## Matching a given effective hole mass among crystals of space group P3m1 that contain sulfur

This section searches 11 crystals of space group P3m1 that contain sulfur for one whose effective hole mass is 0.377 mₑ, within 0.010 mₑ. Each candidate is calculated separately with PBE in VASP. The minimum direct gap of each candidate, known from earlier calculations, is listed in the following table.

```
candidate    minimum direct gap (eV)
Zn5CdSeS5                        1.2
Mg2Zn2SeS3                       1.8
Zn5HgS6                          0.9
Mg2Cd2HgS5                       0.7
Cd2HgS3                          0.4
Mg2ZnTe2S                        0.6
Zn8Te3Se4S                       0.3
ZnPb2Te2S                        1.0
Mg2Zn3Hg3S8                      0.4
LaYS3                            2.3
Zn6Te2Se3S                       0.3
```

Among crystals of space group P3m1 that contain sulfur, earlier calculations indicate that those with a larger minimum direct gap generally also have a larger effective hole mass, and the selection was made on this basis.

The first calculation, for Zn8Te3Se4S, yields an effective hole mass of 0.252 mₑ. This result is too low, so a crystal with a larger minimum direct gap is taken next: ZnPb2Te2S, with 1.0 eV. It gives 0.516 mₑ. A linear estimate based on the two most recent results suggests a minimum direct gap near 0.6 eV. Calculated next is Mg2ZnTe2S, the nearest remaining at 0.6 eV, giving 0.366 mₑ. A linear estimate from the last two results places the target near a minimum direct gap of 0.6 eV. The closest remaining candidate is Mg2Cd2HgS5 (0.7 eV), which gives 0.380 mₑ. As the result lies within the tolerance, the search ended with this crystal.